### Target elastic constant C12 among crystals that contain caesium

We look among 11 crystals that contain caesium for an elastic constant C12 of 20.51 GPa within 0.80 GPa, calculating one candidate after another with PET-OMAD-S in UPET.

The table lists the mean nearest-neighbour distance of every candidate, as known from earlier calculations.

```
candidate           structure  mean nearest-neighbour distance (Å)
CsW2N6                  Fd-3m                                 2.13
Cs2SnPbI6                P4/m                                 3.26
Cs2AgAsBr6              Fm-3m                                 2.90
CsSb2             cubic Laves                                 3.45
CsHgIBr2               P4/mmm                                 3.05
CsI                 rock salt                                 3.82
Cs2TaBiS6               Fm-3m                                 2.69
Cs2AgSbCl6              Fm-3m                                 2.86
CsSnI3       cubic perovskite                                 3.31
Cs3Rb2I3Br2            I4/mmm                                 3.59
CsCl                CsCl type                                 3.52
```

For crystals that contain caesium, earlier results link a larger mean nearest-neighbour distance mostly to a lower elastic constant C12. The next candidate is picked accordingly.

First: Cs3Rb2I3Br2, giving 11.65 GPa. Below the target, so a smaller mean nearest-neighbour distance is needed: CsSnI3, at 3.31 Å, gives 0.38 GPa. Against the rule of thumb, CsSnI3 lands further from the target. Mean nearest-neighbour distance alone does not decide, and the search goes on. Being below the target, the result calls for a smaller mean nearest-neighbour distance. The next candidate, Cs2AgSbCl6 at 2.86 Å, gives 20.94 GPa. This crystal is therefore the answer, found after three runs.